Search over 15 crystals that contain selenium for an effective hole mass of 0.73 mₑ, to within 0.05 mₑ. Calculations: PBE+D3(BJ) in the unnamed plane-wave code, one crystal at a time. The candidates and their band gaps, known from earlier runs:

\begin{tabular}{lr}
\hline
candidate & band gap (eV) \\
\hline
Ga8Se7S (Cm) & 0.875 \\
ZrPtSe2S2 (P2/m) & 0.373 \\
Mo3Se2S4 (Cm) & 0.726 \\
In8Se7S (Cm) & 0.339 \\
Al8Se7S (Cm) & 1.207 \\
As2SeSCl2 (P2\_1/m) & 1.277 \\
W2MoSeS5 (Cm) & 0.845 \\
In3TeSeS (Cm) & 0.384 \\
Hf2Se3S (C2/m) & 0.364 \\
Si2SeS3 (Cm) & 2.289 \\
Al5GaTl6Se9S3 (P31m) & 0.481 \\
Lu2SeS2 (P-3m1) & 1.493 \\
TiSn3SeS7 (Cm) & 0.348 \\
Nb2Se3SBr4 (Cm) & 0.801 \\
Ga6TeSe2S3 (Cm) & 0.973 \\
\hline
\end{tabular}

For crystals that contain selenium, a larger band gap has mostly gone with a larger effective hole mass in earlier results. This guides the choice here.

First candidate: As2SeSCl2, effective hole mass 1.12 mₑ. Result above target. Next candidate W2MoSeS5, whose band gap of 0.845 eV is smaller. It gives 0.68 mₑ. Match found: this is the crystal that was looked for. Search closed.